**Finding the pressure at which TiCu (P4/nmm) reaches a chosen lattice parameter a**

Using UPET 0.3.1 with PET-MAD-S 1.6, several runs were made to find the pressure at which TiCu (P4/nmm) has a lattice parameter a of 2.984 Å, allowing a difference of 0.007 Å. Only a fixed set of settings is available for the runs, namely 0, 5, 10, 15 and 20 GPa.

At 0 GPa, the first calculation gives 3.112 Å. At this stage the value is too high. Since pressure usually shortens the lattice parameters, the search moved to 5 GPa, and the calculation there gave 3.072 Å.

A straight line through the last two runs reaches the target at about 16.0 GPa. The nearest setting available is 15 GPa, which gives 3.006 Å. Drawing a straight line through the last two results puts the target at about 18.3 GPa. The closest available setting is 20 GPa, and there the value is 2.980 Å. With this value inside the tolerance, the search is finished.